The question here is which of 12 crystals of space group P-1 has a band gap of 1.9 eV, within 0.2 eV. The band gap is calculated with r2SCAN in VASP, for one candidate at a time.

As a starting point, the following table lists the mean nearest-neighbour distance for each candidate, as known from earlier calculations.

```
candidate	mean nearest-neighbour distance (Å)
Zn2NiCuS8	2.175
CuWS4	2.234
Zr7As4O8	2.213
V2AlGaO8	1.798
NaAs3H2O9	1.555
Li3GaMo2As2O14	1.782
Ba2LaRuO6	2.160
Hf3SnO8	2.044
Al2AgAu	2.617
LaB2BrO4	1.686
Sc6Al3GaIn2N12	2.159
Zn2PHS5	1.945
```

Earlier results for crystals of space group P-1 show that those with a larger mean nearest-neighbour distance mostly have a smaller band gap. This guides the choice among the candidates.

For the first candidate, Hf3SnO8, the band gap is found to be 4.6 eV.

The value is above the target, and the next candidate is therefore Al2AgAu, whose mean nearest-neighbour distance of 2.617 Å is larger. Its result is 0.0 eV.

The value is below the target, and the next candidate is therefore CuWS4, whose mean nearest-neighbour distance of 2.234 Å is smaller. Its result is 0.0 eV.

As the last result is too low, we move to Sc6Al3GaIn2N12, whose mean nearest-neighbour distance is smaller at 2.159 Å, and obtain 1.8 eV.

This meets the target 1.9 eV within the tolerance, and the search among the crystals concludes after four runs.